# Searching point defects in crystals that contain magnesium for a wanted substitution energy

Of 12 point defects in crystals that contain magnesium, I want the one whose substitution energy is 2.107 eV, within 0.200 eV. Calculations with MACE-MPA-0 in MACE 0.3.16 are done for one candidate at a time. The following table shows the distance to the site's neighbours of the candidates, as obtained in earlier calculations.

```
candidate  crystal structure                                                               defect  mean distance to neighbours (Å)
Mg4Se3S                Pm-3m                                           Cl-doped, cell of 32 atoms                           2.8611
Mg2ZnCdO4             P4/mmm                                            N-doped, cell of 32 atoms                           2.1931
Mg2Zn3O5                 R3m                                           Cl-doped, cell of 30 atoms                           2.4211
MgCN2               P6_3/mmc                                           In-doped, cell of 72 atoms                           2.2761
MgHgTeSe                 R3m                                           Sb-doped, cell of 28 atoms                           2.8026
Mg7Ti                  P-6m2                                           Ag-doped, cell of 24 atoms                           3.0899
MgGeP2                 I-42d                                           Ag-doped, cell of 40 atoms                           2.5115
KMgAs                 P6_3mc                                           Ag-doped, cell of 24 atoms                           2.6006
MgHfSi2O7                 C2                                           Au-doped, cell of 44 atoms                           2.4985
Mg3SeS2                 C2/m  As-doped, +2% biaxial strain in the (11-20) plane, cell of 24 atoms                           2.6528
MgAl                    R-3m                                           Sn-doped, cell of 32 atoms                           3.1038
MgCu4Sn                F-43m                                           Ga-doped, cell of 24 atoms                           2.9746
```

Among point defects in crystals that contain magnesium, the distance to the site's neighbours and the substitution energy have mostly moved in opposite directions in earlier results: where the distance to the site's neighbours is larger, the substitution energy is usually lower. The search uses this as a guide.

1. Starting with Cl-doped Mg4Se3S, the substitution energy is -0.050 eV.
2. That is too low, so the next candidate should have a smaller distance to the site's neighbours: Ag-doped MgGeP2, with 2.5115 Å. It gives 1.268 eV.
3. A linear estimate from the last two results gives a distance to the site's neighbours of about 2.2890 Å. The closest remaining candidate is In-doped MgCN2 (2.2761 Å). Its result is 2.358 eV.
4. A straight line through the last two results puts the target at a distance to the site's neighbours of about 2.3303 Å. Of those left, Cl-doped Mg2Zn3O5 comes nearest (2.4211 Å). It gives 2.083 eV.

With this, the crystal that meets the target of 2.107 eV is found, and the search ends.